We have 12 crystals that contain lutetium to choose from. We want one with a mean nearest-neighbour distance of 2.2959 Å, give or take 0.0300 Å. Each candidate is calculated in turn with PBEsol in VASP 6.6.1.

Here is the mean atomic mass of each candidate. These values are already known.

```
candidate          mean atomic mass (u)
LuScAl2O6 (Fm-3m)                  37.0
CsLuCdSe3 (Cmcm)                  109.5
LuPO4 (P6_422)                     45.0
Lu2TiNbO7 (Cm)                     54.8
LaLu3O6 (P3m1)                     76.0
LuGa2BiO6 (P-3m1)                  61.9
Lu2BiAs (P4/nmm)                  158.5
Lu3GaN4 (Pm-3m)                    81.3
Ba2LuSbO6 (Fm-3m)                  66.7
LuAl3 (P6_3/mmc)                   64.0
La2LuYO6 (Pm)                      63.8
LuAlO3 (P3m1)                      50.0
```

Earlier results give us a rule of thumb for crystals that contain lutetium. When the mean atomic mass is higher, the mean nearest-neighbour distance is mostly larger too. This guides which candidate we try.

The first candidate is Lu2TiNbO7. Its mean nearest-neighbour distance comes out as 1.9387 Å.

This is too low, so we go to a crystal with a higher mean atomic mass. That is Lu3GaN4, with 81.3 u. Its result is 2.3125 Å.

So the search ends here, after two runs. This is the crystal we wanted.